# Pressure as a control on the density of LiCl (rock salt)

This search targets a density of 2.426 g/cm³, within 0.020 g/cm³, for LiCl (rock salt). The variable is the pressure, and PET-MAD-S 1.6+D3(BJ) calculations in UPET supply each value. Only the settings 0, 2, 4 and 6 GPa enter the calculations, so the answer must come from among them.

We begin at 6 GPa and obtain 2.461 g/cm³. The current result is too high, and pressure raises the density. The next run therefore uses 4 GPa and yields 2.372 g/cm³. No available setting meets the target. The target of 2.426 g/cm³ lies between the results for 4 GPa and 6 GPa, which are neighbours, and 6 GPa comes closest with 2.461 g/cm³. Linear interpolation between them places the target near 5.2 GPa.